For Ga3AlN4 (Pm), I searched for the pressure that gives a change in volume per atom of -9.389 % within 0.300 %, using calculations with MACE-MPA-0 in MACE. I could only run the calculations at 5, 10, 15 and 20 GPa.

My first run, at 15 GPa, gave -7.515 %. The first result was too high. To see which direction would bring it down, I also calculated at 10 GPa and got -5.357 %.

A straight line through the last two runs reaches the target at about 19.3 GPa. The nearest setting I could use was 20 GPa, and it gave -9.470 %. Since this lies within the tolerance, I took it as the final result and stopped.